Among 9 crystals of space group F-43m that contain platinum, one is sought whose Fermi velocity is 9.050 ×10⁵ m/s within 0.050 ×10⁵ m/s. Calculations with r2SCAN in GPAW are run on one candidate after another. From earlier calculations, we already know the mean nearest-neighbour distance of every candidate. The table lists them.

| candidate | mean nearest-neighbour distance (Å) |
|---|---|
| Li2GaPt | 2.61 |
| LiAgPtSn | 2.79 |
| Li2InPt | 2.74 |
| LiMgPtSn | 2.79 |
| Li2AlPt | 2.61 |
| LiZnPtSn | 2.74 |
| LiInPtSn | 2.87 |
| LiCdPtSn | 2.84 |
| Li2PtSb | 2.74 |

Earlier results for crystals of space group F-43m that contain platinum show that those with a larger mean nearest-neighbour distance mostly have a higher Fermi velocity. We use this to choose the next candidate.

First up is LiMgPtSn, with a Fermi velocity of 10.100 ×10⁵ m/s.

The last result sits above the target. Next comes Li2GaPt, with its smaller mean nearest-neighbour distance of 2.61 Å, and it gives 9.057 ×10⁵ m/s.

That matches 9.050 ×10⁵ m/s within the tolerance, so this is our crystal.